A search by elastic constant C33 among crystals that contain aluminium

The task: among 11 crystals that contain aluminium, find a crystal with an elastic constant C33 of 175.11 GPa, within 10.00 GPa. UPET 0.3.1 with PET-OMAD-S calculates one candidate after another.

The following table collects the formation energy of the candidates, as earlier calculations give it.

| candidate | formation energy (eV/atom) |
|---|---|
| AlIn3As2P2 (R3m) | -0.26 |
| AlGa5N6 (P3m1) | -0.76 |
| ZnAl2Se4 (I-4) | -0.79 |
| InAlSb2 (R3m) | -0.08 |
| Ta6AlSnC4 (P-6m2) | -0.57 |
| AlGaBi2 (P4/mmm) | 0.16 |
| GaAlSb2 (I-42d) | -0.12 |
| AlMoN2 (P3m1) | -0.79 |
| Al2CS (R3m) | -0.45 |
| ZnAlPS (R3m) | -0.71 |
| CaAl2Si2 (P-3m1) | -0.30 |

The choice follows a trend from earlier results for crystals that contain aluminium: those with a higher formation energy mostly have a lower elastic constant C33. The search starts with CaAl2Si2, whose elastic constant C33 comes out as 74.72 GPa. This is too low, so the next candidate has a lower formation energy: Ta6AlSnC4, with -0.57 eV/atom. It gives 311.01 GPa. Joining the last two results by a straight line, we expect the target at a formation energy of about -0.41 eV/atom. Al2CS, at -0.45 eV/atom, lies nearest and gives 177.71 GPa. This value meets the target of 175.11 GPa, so the search has found its crystal.